### Searching sheets that contain oxygen for a wanted work function

Calculations with PBE in CP2K, one candidate at a time, should find which of 11 sheets that contain oxygen has a work function of 5.9 eV within 0.1 eV.

Earlier calculations provide the following values of the mean nearest-neighbour distance for the candidates.

```
candidate  mean nearest-neighbour distance (Å)
NbSO                                      2.23
Sc4CCl4O                                  2.40
Nb2CO2                                    2.13
IrO2                                      2.02
NbMoO4                                    2.05
TaNbSe2O2                                 2.26
TaWO4                                     2.04
NbWO4                                     2.03
NbW3O8                                    2.03
V2CO2                                     1.98
TiClO                                     2.15
```

Among sheets that contain oxygen, a larger mean nearest-neighbour distance mostly goes with a smaller work function, as earlier results show. The search uses this to choose its candidates.

The first candidate, NbW3O8, gives 7.3 eV.

The result lies above the target. We therefore turn to NbSO, whose mean nearest-neighbour distance of 2.23 Å is larger, and obtain 6.2 eV.

From a straight line through the last two results, the target corresponds to a mean nearest-neighbour distance of about 2.28 Å. Of the crystals left, TaNbSe2O2 (2.26 Å) fits best and returns 5.9 eV.

The search ends with TaNbSe2O2, whose value of 5.9 eV meets the target. In total it needs three runs.